Which of 11 crystals of space group P3m1 has a density of 3.62 g/cm³, within 0.10 g/cm³? The density is calculated with PBEsol in VASP, one candidate at a time.

The mean atomic mass is known for every candidate. It is given below:

```
candidate,mean atomic mass (u)
Al2GaBSb4,77.7
ZrSi3Ge4,58.2
AlGaBiSb,106.9
YSc4BN6,30.3
ScB3N4,16.7
Al2Ga4As3P3,54.2
ZrHfTiSe6,87.9
GaB2P3,30.7
Ti3Ta3Si2C4,65.9
V4GeSnC4,44.3
CaGaSiH,34.7
```

For crystals of space group P3m1, mean atomic mass and density mostly rise together in earlier results. A higher mean atomic mass thus points to a higher density. This rule is limited to crystals of space group P3m1.

For the first candidate, AlGaBiSb, the density is 5.86 g/cm³. The result is above the target, so we pick a crystal with a lower mean atomic mass. This is Ti3Ta3Si2C4, with 65.9 u. It yields 8.96 g/cm³. With Ti3Ta3Si2C4, the value went the wrong way. The mean atomic mass alone does not decide the outcome. We go on. Since the result is too high, the next choice is ScB3N4, with a lower mean atomic mass of 16.7 u. The calculation gives 3.66 g/cm³. This crystal meets the target. No further candidates are needed.